## Searching crystals of two elements for a target maximum zone-centre phonon frequency without LO shift

We want to find, among 9 crystals of two elements, one with a maximum zone-centre phonon frequency without LO shift of 145.80 cm⁻¹, give or take 20.00 cm⁻¹. Candidates are calculated one after another with MACE-MPA-0 in MACE.

The table below gives the mean atomic mass of each candidate, which is already known.

```
candidate         mean atomic mass (u)
MnPd (CsCl type)                 80.68
ZrS (rock salt)                  61.64
ZrNb5 (P2/m)                     92.63
Sn3N4 (I-43d)                    58.88
Cu5Pt (C2/m)                     85.47
TiC (P6_3/mmc)                   29.94
Au3Pt2 (R-3m)                   196.21
TaCu (WC type)                  122.25
Al7Ag (Pmmm)                     37.09
```

Among crystals of two elements, a higher mean atomic mass has mostly gone with a lower maximum zone-centre phonon frequency without LO shift in earlier results. We use this to choose the next candidate.

Starting with MnPd, the result is 183.87 cm⁻¹. Too high, then, so we look for a higher mean atomic mass and pick ZrNb5 (92.63 u). The result is 171.82 cm⁻¹. The last two results, taken on a straight line, reach the target at a mean atomic mass of approximately 118.43 u. The candidate closest to this value is TaCu (122.25 u), for which the result is 162.66 cm⁻¹. This is the crystal we were looking for, so the search ends here.